The task is to pick, from 8 crystals of space group C2, one with a formation energy of −1.36 eV/atom, allowing 0.07 eV/atom either way. The formation energy of each candidate is calculated with PBEsol in VASP, one at a time.

The table below lists the volume per atom for each candidate, taken from earlier calculations.

```
candidate     volume per atom (Å³)
In4CuAuSn4                    23.6
SiGeS2O2                      18.7
WSi3O8                        16.4
Bi4Te3Se3                     30.7
AgAsO2                        16.2
Li2Nb2N3F3                    11.6
ScAl2In3N6                    11.0
AlAgSiTe2Se2                  26.8
```

A useful guide here comes from earlier results for crystals of space group C2. In these, a larger volume per atom is mostly found together with a higher formation energy, and we chose candidates accordingly.

Our first choice is AlAgSiTe2Se2, with a calculated formation energy of −0.33 eV/atom. We need to bring the value down, so the next crystal should have a smaller volume per atom. We pick SiGeS2O2 (18.7 Å³) and get −1.34 eV/atom. This is the crystal we were looking for, so the search ends here after two runs.